Finding the biaxial strain in the (0001) plane that gives Li7NbO6 (R3) a target band gap

At what biaxial strain in the (0001) plane does Li7NbO6 (R3) reach a band gap of 3.729 eV, to within 0.006 eV? To find out, we run PBE calculations in SIESTA at several settings. The structures used here were relaxed beforehand with PBEsol. Calculations are possible at -2, -1, 0, +1 and +2 %, and at no other settings.

Our first setting is 0 %, which gives 3.780 eV. We are above the target, but one run does not give us a slope. At -2 %, the next run gives 3.842 eV. A linear estimate from the last two runs suggests +1.6 %. The nearest setting on offer is +2 %, and it gives 3.726 eV. That is close enough to 3.729 eV, and the search ends after three runs.